The biaxial strain in the (001) plane at which TiSi2O6 (C2) reaches a target minimum direct gap

We look for the biaxial strain in the (001) plane that brings the minimum direct gap of TiSi2O6 (C2) to 4.87 eV within 0.01 eV, calculating with SCAN in VASP. The structures used here had been relaxed beforehand with a different method, PBEsol. Within this protocol, a run can be made at each of -2.4, -1.6, -0.8 and 0 %, and at no setting outside this list.

The first run, at 0 %, gives 4.79 eV.

At the outer end of the range, the first run fell short of the target. This leaves one direction open, and the protocol continues with -0.8 %. The value obtained there is 4.83 eV.

Assuming a straight-line dependence through the last two runs, the target would be met at about -1.60 %. At -1.6 %, the nearest available setting, the result is 4.87 eV.

This value satisfies the tolerance, so the protocol stops at this point.